## Finding the biaxial strain in its plane that gives GeSe (single layer) a target film height

The goal is the biaxial strain in its plane that brings the film height of GeSe (single layer) to 2.576 Å, within 0.005 Å. We calculate with PET-OMAD-S in UPET. Runs exist only at the following settings: -1.5, 0, +1.5 and +3 %.

The search begins at 0 %, which gives 2.618 Å. The result exceeds the target. To learn which way to move, we add a run at −1.5 % and get 2.650 Å. From a linear estimate through the last two points, the target lies near +2.0 %. We take +1.5 %, the nearest setting, and get 2.588 Å. We keep the direction and extend the step to +3 %, which returns 2.561 Å. The search ends without a match. The target of 2.576 Å lies between the results for the neighbouring settings +1.5 % and +3 %, yet both miss the tolerance. Of the two, +1.5 % comes closest with 2.588 Å. Linear interpolation puts the target at roughly +2.2 %.